### Search among films that contain yttrium for a given ionisation energy

Among 11 films that contain yttrium, one with an ionisation energy of 5.6 eV, within 0.1 eV, was sought by calculating candidates in sequence with VASP 6.6.1 and PBEsol.

Earlier calculations provide the following values of the band gap for the candidates.

| candidate | crystal structure | film | band gap (eV) |
|---|---|---|---|
| Y3AlO6(010) | Cm | 3.5 Å | 3.0 |
| YAsO4(001) | I4_1/a | 11.1 Å | 3.7 |
| NaYS2(11-20) | R-3m | 3.9 Å | 3.1 |
| Y2Hf2O7(010) | C2/m | 14.1 Å | 3.6 |
| YSc4N5(110) | I4/m | 15.3 Å | 0.2 |
| LaY3O6(010) | Cm | 5.5 Å | 2.5 |
| YSc2AlN4(010) | Cm | 6.3 Å | 1.6 |
| LaYS3(11-20) | P3m1 | 6.7 Å | 2.0 |
| YNbO4(010) | C2/c | 10.9 Å | 3.4 |
| YN(001) | rock salt | 4.9 Å | 0.5 |
| Y2Si3N4O3(100) | P-42_1m | 7.6 Å | 1.4 |

Among films that contain yttrium, a larger band gap has mostly gone with a higher ionisation energy in earlier results. This guided the choice of candidates.

A first calculation for YNbO4(010) gave 7.1 eV. To bring the value down, I chose LaY3O6(010), whose band gap is smaller at 2.5 eV. Its result was 3.9 eV. I estimated the required band gap at about 3.0 eV with a straight line through the last two points. Y3AlO6(010), at 3.0 eV, was the closest match left and gave 5.2 eV. A straight line through the last two results put the target at a band gap of about 3.2 eV. Of the remaining candidates, NaYS2(11-20) came nearest (3.1 eV) and gave 5.6 eV. With this result inside the tolerance, this crystal is the one sought, found after four runs.